The aim is to find the biaxial strain in the (0001) plane at which ZrWN2 (P-6) attains a density of 10.92 g/cm³, to within 0.02 g/cm³. Calculations with PBE in VASP 6.6.1 provide the answer. Runs are available at -3, -2, -1 and 0 % and at no other settings.

At 0 %, the first calculation yields 10.60 g/cm³.

The current result is too low, and stretching a crystal usually lowers its density. The next run therefore uses -2 % and yields 10.91 g/cm³.

With this result inside the tolerance, the search concludes.